## Selecting a crystal from crystals of four elements by its mean nearest-neighbour distance

This search looks among 16 crystals of four elements for one whose mean nearest-neighbour distance is 1.97 Å within 0.04 Å, calculating candidates one by one with SevenNet-l3i5 in SevenNet. Each candidate's mean atomic mass, already known, appears in the table below.

| candidate | mean atomic mass (u) |
|---|---|
| YZnAsO (P4/nmm) | 61.3 |
| Sc4GeSnTe8 (C222) | 99.4 |
| CoCuSi2As2 (R3m) | 54.7 |
| Sc2AlGa3N6 (P2/m) | 34.2 |
| ZnAl2Te2Se2 (C2) | 76.1 |
| Mn2Ni4HgGe (R-3m) | 77.2 |
| ZnAlPS (R3m) | 38.8 |
| Au3PtSn2Bi2 (P3m1) | 180.2 |
| Hf2TiNb2C5 (R3m) | 65.1 |
| BaSrNF (R3m) | 64.5 |
| AlInCu2F8 (Immm) | 35.1 |
| LaIn2BO6 (R32) | 47.5 |
| Cr6PdRuN2 (P4/mmm) | 54.7 |
| Mg2GeSnO6 (C2/m) | 33.6 |
| BaSr3Sn4O12 (Im-3m) | 53.4 |
| ScFe2RuO6 (R3) | 35.4 |

Among crystals of four elements, a higher mean atomic mass has mostly gone with a larger mean nearest-neighbour distance in earlier results, which helped direct the search.

The first calculation, for Cr6PdRuN2, yields 2.07 Å. The value exceeds the target, so the next candidate has a lower mean atomic mass. This is ZnAlPS, with 38.8 u, and it gives 2.34 Å. Against the rule of thumb, the step to ZnAlPS moved the result away from the target. The mean atomic mass is therefore not all that matters, and we carry on. With the result too high, the search moves to Mg2GeSnO6, whose mean atomic mass of 33.6 u is lower, and obtains 2.00 Å. Its value matches the target of 1.97 Å within the tolerance, so this crystal is the one the search was looking for.